# Going through crystals that contain rhodium to hit a chosen elastic constant C44

We're looking among 8 crystals that contain rhodium for one with an elastic constant C44 of 95.9 GPa, to within 4.0 GPa. We work through them one by one, using PBE in CP2K 2026.2. Here is the formation energy of each candidate, from earlier calculations:

```
candidate           formation energy (eV/atom)
Al2CuRh (P4/mmm)                       -0.6395
Al3RhN (Pm-3m)                         -0.4831
RhRu3N (Pm-3m)                          0.2855
Al2NiRh (P4/mmm)                       -0.8400
NbRh3 (Cu3Au type)                     -0.5340
YRh (CsCl type)                        -0.8561
Al2CuRh (Heusler)                      -0.6138
TaRh6W (P4/mmm)                        -0.4112
```

In crystals that contain rhodium, the trend from earlier results is that the elastic constant C44 is mostly higher where the formation energy is higher. We'll let that guide the choice. We start with TaRh6W, and its elastic constant C44 comes out at 194.3 GPa. The value being too high, the search turns to YRh, which has a lower formation energy (-0.8561 eV/atom). Its calculated value is 36.2 GPa. Fitting a straight line through the last two results, we'd want a formation energy of roughly -0.6881 eV/atom. Al2CuRh (P4/mmm) comes closest among the rest at -0.6395 eV/atom. It gives 99.4 GPa. That's within the tolerance of the target, so we have found our crystal.